Tuning the minimum direct gap of Mg2ZnO3 (Immm) by thickness of a film with (001) faces

The aim was to find the thickness of a film with (001) faces at which Mg2ZnO3 (Immm) attained a minimum direct gap of 1.45 eV within 0.02 eV. Calculations were performed with PBEsol in VASP. All calculations used structures previously relaxed with PBE. Only the settings 4.5, 9.1, 13.6 and 18.1 Å were available for the calculations.

We started at 13.6 Å and obtained 1.39 eV. The value so far was too low, so a second calculation was performed at 9.1 Å to determine the direction. This gave 1.30 eV. The result moved further from the target, and the search turned to the other side, at 18.1 Å, which gave 1.45 eV. This met the target of 1.45 eV within the tolerance, completing the search after three runs.

The following table records every run described above, in chronological order.

```
thickness (Å)  minimum direct gap (eV)
13.6                              1.39
9.1                               1.30
18.1                              1.45
```